At what pressure does the lattice parameter a of NiCuTeSe (R3m) come to 3.568 Å, within 0.004 Å? Calculations with PBEsol in Quantum ESPRESSO answer this. Values exist only at 0, 4, 8 and 12 GPa, with no intermediate settings.

Initially, at 0 GPa, the value is 3.653 Å. It is known that pressure usually shortens the lattice parameters. As the value obtained so far is too high, 8 GPa is chosen next and yields 3.590 Å.

A straight line through the last two runs reaches the target at about 10.8 GPa, and the nearest available setting, 12 GPa, gives 3.567 Å. This is within the tolerance of the target, and the search ends.